My question here is simple: what pressure brings the volume per atom of IrMoO4 (Cmmm) to 10.93 Å³, give or take 0.04 Å³? To find out, I ran PET-OMat-S calculations in UPET 0.3.1. Only the following settings could be computed: 0, 5, 10, 15 and 20 GPa.

The first calculation, at 0 GPa, comes out at 11.43 Å³. So far the value was too high. It is well established that pressure lowers the volume per atom, so the next setting to try was 5 GPa, and it gave 11.17 Å³. A straight line through the last two runs reaches the target at about 9.6 GPa. The nearest setting available is 10 GPa, and it gives 10.95 Å³. This falls within the tolerance, and I stopped there.